**Searching crystals of space group R3m for a wanted mean nearest-neighbour distance**

Which of 12 crystals of space group R3m has a mean nearest-neighbour distance of 2.44 Å, within 0.03 Å? We calculate the mean nearest-neighbour distance for one candidate at a time. Each run uses r2SCAN in the unnamed plane-wave code.

The following table gives the known mean atomic mass of every candidate.

| candidate | mean atomic mass (u) |
|---|---|
| ScBN2 | 20.95 |
| ZrAlCN | 36.06 |
| Si5Sn3 | 62.07 |
| SiGeSn2 | 84.53 |
| In5As3P2 | 86.08 |
| MoGeC2 | 48.15 |
| AlGa3InN5 | 42.10 |
| CuGeAsTe | 84.67 |
| ZnInAsSe | 83.52 |
| YInCdO4 | 54.30 |
| HgGeSnO | 101.98 |
| ZnInAsTe | 95.68 |

Among crystals of space group R3m, a higher mean atomic mass mostly goes with a larger mean nearest-neighbour distance. This is known from earlier results. It guides the choice of candidates.

The first candidate is In5As3P2. Its mean nearest-neighbour distance comes out as 2.59 Å.

This is too high. So we pick a crystal with a lower mean atomic mass: Si5Sn3, with 62.07 u. It gives 2.46 Å.

This is the crystal we were looking for. The search stops here.